## Isotopically pure lattice thermal conductivity at 300 K of MgMoN2 (P6_3/mmc) as a function of biaxial strain in the (0001) plane

At which biaxial strain in the (0001) plane does the isotopically pure lattice thermal conductivity at 300 K of MgMoN2 (P6_3/mmc) come to 63.0 W/(m K), within 2.0 W/(m K)? The question is addressed by calculations with PBEsol, carried out in VASP. Because the runs were restricted to -2, -1, 0, +1 and +2 %, intermediate settings are not considered here.

A first calculation is made at 0 % and gives 66.7 W/(m K). Because the value exceeds the target and one run gives no direction, the next calculation is made at +2 %, with the result 47.8 W/(m K). As the target lies between the results for 0 % and +2 %, the next setting chosen is +1 %, with a result of 56.7 W/(m K). The target 63.0 W/(m K) falls between the results for 0 % and +1 %, which are adjacent settings. Both miss the tolerance. Closest: 0 %, at 66.7 W/(m K). A straight line between the two results crosses the target near +0.4 %.

All calculations made in the course of the search appear in the following table, in chronological order.

\begin{tabular}{lr}
\hline
strain (\%) & lattice thermal conductivity at 300 K, single isotopes (W/(m K)) \\
\hline
0 & 66.7 \\
2 & 47.8 \\
1 & 56.7 \\
\hline
\end{tabular}